The task was to determine at which strain along [010] under uniaxial stress AlGaIn2Sb4 (Pmm2) has a uniaxial stress of −0.7 GPa to within 0.1 GPa. I answered it with LDA runs in VASP 6.6.1. Calculations can be carried out at -2, -1, +1 and +2 % and at no other setting.

I started at +1 % and obtained 0.7 GPa.
The value so far is too high. Since more stretching needs more tensile stress, I moved to −1 %, which gave −0.7 GPa.
The result lies within the tolerance of the target, so no further runs are needed.